The question was which of 14 crystals of space group I-4m2 has a band gap of 2.223 eV, within 0.200 eV. I calculated the band gap one candidate at a time with r2SCAN in VASP. For each candidate, the mean nearest-neighbour distance is known from previous calculations:

```
candidate   mean nearest-neighbour distance (Å)
In3BiP2                                    2.64
CuPtTeS                                    2.50
Ga2InN3                                    2.00
Ga2In3P5                                   2.46
LuTaSiGeO8                                 1.77
Al2Ga3N5                                   1.91
SmGa3Au                                    2.68
Al2InN3                                    1.95
MgScSe2I                                   2.67
LuCoCuP2                                   2.40
Ga2InSbP2                                  2.48
AlIn2P3                                    2.47
AlB2N3                                     1.65
HfTiCN                                     2.20
```

Earlier results for crystals of space group I-4m2 show that those with a larger mean nearest-neighbour distance mostly have a smaller band gap, so I used that to guide the choice.

1. Starting with CuPtTeS, I got a band gap of 0.000 eV.
2. To bring the value up, I chose Ga2InN3, with a smaller mean nearest-neighbour distance of 2.00 Å, and it gave 1.019 eV.
3. Since the result was too low, I moved to a crystal with a smaller mean nearest-neighbour distance, AlB2N3 (1.65 Å), and got 3.826 eV.
4. The last two results, joined by a straight line, point to a mean nearest-neighbour distance of about 1.85 Å. Among those left, Al2Ga3N5 is closest with 1.91 Å. Its result was 3.063 eV.
5. That is too high, so the next candidate needed a larger mean nearest-neighbour distance: Al2InN3, with 1.95 Å. It gave 2.219 eV.

Since this is within the tolerance, this crystal is the answer, found after five runs.